Search over biaxial strain in the (001) plane for a target volume per atom of NbNi3 (Pmmn)

Task: find the biaxial strain in the (001) plane at which NbNi3 (Pmmn) has a volume per atom of 12.27 Å³ ± 0.01 Å³, using PET-MAD-S 1.6 in UPET. Runs can be done only at -0.75, 0, +0.75 and +1.5 %.

Starting point: 0 %, giving 12.06 Å³. The value so far is too low. Since stretching a crystal usually gives it more volume, the next setting is +0.75 %, which gives 12.16 Å³.

A straight line through the last two runs reaches the target near +1.57 %. The nearest available setting is +1.5 %, which gives 12.27 Å³. That meets the target 12.27 Å³ within the tolerance. Search complete after three runs.